## A search over the pressure for a given mean nearest-neighbour distance of K (bcc)

The exercise asked at which pressure the mean nearest-neighbour distance of K (bcc) reached 3.98 Å, within 0.02 Å. Calculations with PBE in VASP were used to answer it. Only 1, 2, 3 and 4 GPa were open to calculation, so the answer had to be chosen from among these values.

The first run, at 1 GPa, gave 4.29 Å.

Given a value that was too high, and given that pressure usually brings the atoms closer together, the search moved to 2 GPa. The calculation returned 4.13 Å.

According to a straight line through the two latest points, the target lay near 2.9 GPa. A run at 3 GPa, as close to this as possible, gave 4.01 Å.

The result had moved towards the target without reaching it, so 4 GPa was tried next, with 3.92 Å as the result.

The settings 3 GPa and 4 GPa were neighbours, and the target of 3.98 Å lay between their results. Neither result fell within the tolerance, so the search ended without a match. The closer of the two was 3 GPa, with 4.01 Å. A straight line between the two results reached the target at about 3.3 GPa.